Among 16 crystals that contain tin, which one has a mean nearest-neighbour distance of 2.7036 Å to within 0.0400 Å? I find out by calculating candidates one by one with LDA, in GPAW. The table below gives the known mean atomic mass of all candidates.

| candidate | mean atomic mass (u) |
|---|---|
| K2Sn2Se5 (C2/c) | 79 |
| SiGe2Sn (Cm) | 73 |
| Ba2TiSnO6 (Fm-3m) | 54 |
| Si3SnO8 (Cmmm) | 28 |
| Mg2Sn (antifluorite) | 56 |
| SiSnCO6 (P2) | 28 |
| Ge3Sn (R3m) | 84 |
| CdSnPbCl6 (P312) | 72 |
| SiSnC2 (P-6m2) | 43 |
| SiSnPb2 (P3m1) | 140 |
| Ge3Sn (P6_3mc) | 84 |
| SiSn2Pb (R3m) | 118 |
| Li2ZnSnS4 (I-42m) | 41 |
| Cd2GeSnO6 (R3) | 51 |
| GeSn6C5 (P3m1) | 70 |
| GeSnS2 (Cm) | 64 |

Among crystals that contain tin, a higher mean atomic mass has mostly gone with a larger mean nearest-neighbour distance in earlier results. I let this guide which candidate to try.

A first calculation, for SiSnCO6, gives a mean nearest-neighbour distance of 1.5120 Å.

The value falls short of the target. Next comes SiSn2Pb, with a higher mean atomic mass of 118 u, and it gives 2.6488 Å.

Since the result lies below the target, I choose a candidate with a higher mean atomic mass. It is SiSnPb2 (140 u), and the result is 2.7066 Å.

So this is the crystal the search was meant to find.